The question is which pressure brings the density of H2C3S2 (P2_1/c) to 1.78 g/cm³, within 0.02 g/cm³. Calculations with rVV10 in the unnamed plane-wave code answer it. Runs are possible only at 0, 1.5, 3, 4.5 and 6 GPa.

Starting at 3 GPa yields 2.03 g/cm³. So far the result is too high. Since pressure raises the density, the next setting is 1.5 GPa. It gave 1.93 g/cm³. A straight line through the last two results points to roughly −0.8 GPa. The next run uses 0 GPa, the nearest setting. It yields 1.79 g/cm³. This is close enough to 1.78 g/cm³. The search is complete.

Run log, in order of execution:

```
pressure (GPa),density (g/cm³)
3,2.03
1.5,1.93
0,1.79
```